This entry identifies which of 10 crystals that contain magnesium has a band gap of 2.46 eV, within 0.20 eV. It calculates the band gap for one candidate at a time with HSE03 in the unnamed code. Before these calculations, a relaxation with PBEsol fixed the crystal structures.

The candidates and their known mean atomic masses are as follows.

| candidate | structure | mean atomic mass (u) |
|---|---|---|
| Mg5Cd2O7 | C2/m | 32.74 |
| Mg3Zn2CdO6 | P3m1 | 34.34 |
| MgMnC2O6 | R-3 | 19.93 |
| MgGeN2 | R-3m | 31.24 |
| Mg2SiSnO6 | R3 | 29.14 |
| Mg2Zn3CdO6 | R3 | 37.76 |
| CaMgZnO3 | P3m1 | 29.63 |
| MgCuO2 | R-3m | 29.96 |
| MgZn7O8 | P3m1 | 38.12 |
| MgZnGeO3 | P3m1 | 35.05 |

Among crystals that contain magnesium, a higher mean atomic mass mostly goes with a smaller band gap, according to earlier results. The search uses this to choose candidates.

The search starts with MgMnC2O6, whose band gap comes out at 5.08 eV. That is too high, so the next candidate has a higher mean atomic mass: Mg2SiSnO6, with a mean atomic mass of 29.14 u. It gives 5.08 eV. The result exceeds the target. The search moves to a higher mean atomic mass and takes Mg2Zn3CdO6 (37.76 u), which gives 2.71 eV. Since the value lies above the target, the search picks MgZn7O8, whose mean atomic mass of 38.12 u is higher. It gives 2.46 eV. With this match, the search concludes after four runs.